The question here is at which biaxial strain in the (0001) plane the density of Re2Sn2SeS7 (P3m1) reaches 6.123 g/cm³, within 0.020 g/cm³. We answer it with calculations using PBE+D3(BJ) in VASP. Results can be looked up for the settings -1, 0, +1 and +2 %, but not for any intermediate setting.

The first run, at 0 %, gives 6.316 g/cm³. At this point the result is too high. It is known that stretching a crystal usually lowers its density. The search therefore continues with +1 %, and the value becomes 6.215 g/cm³. A straight line through the two latest points meets the target at roughly +1.9 %, so the next run is at the nearest available setting, +2 %. It yields 6.120 g/cm³. This meets the target within the tolerance. In total the search took three runs.

All runs mentioned above appear in the table below, listed in the order in which they were made.

| strain (%) | density (g/cm³) |
|---|---|
| 0 | 6.316 |
| 1 | 6.215 |
| 2 | 6.120 |